# Searching crystals that contain ruthenium for a target density of states near the Fermi level

We ask which of 12 crystals that contain ruthenium has a density of states near the Fermi level of 0.71 states/eV per atom, within 0.03 states/eV per atom. We compute the density of states near the Fermi level for one candidate at a time with PBE in VASP 6.6.1. For guidance, the known mean atomic mass of each candidate appears below.

| candidate | mean atomic mass (u) |
|---|---|
| CaRu2PbO6 (I-42m) | 54.5 |
| ScRuBi2O6 (R3) | 66.0 |
| Co2RuSi6 (P-3m1) | 43.0 |
| IrRu3Si4 (Pm) | 76.0 |
| TiTaRu2 (P2/m) | 107.7 |
| Ba2RuSnO6 (Fm-3m) | 59.0 |
| Ni2RuSi6 (Immm) | 43.0 |
| La2AlRuO6 (R-3) | 50.2 |
| LiRu2W (Heusler) | 98.2 |
| CoNiRu2 (P-6m2) | 79.9 |
| TaNbRu2 (Pmmm) | 119.0 |
| Mn2Ru3 (Immm) | 82.6 |

The choice of candidates follows a trend in earlier results for crystals that contain ruthenium. There, a higher mean atomic mass mostly comes with a higher density of states near the Fermi level.

We compute IrRu3Si4 first and obtain 0.51 states/eV per atom. The result undershoots. A higher mean atomic mass should help, so we take LiRu2W (98.2 u). It returns 0.73 states/eV per atom. This crystal is therefore the one sought, and the search ends.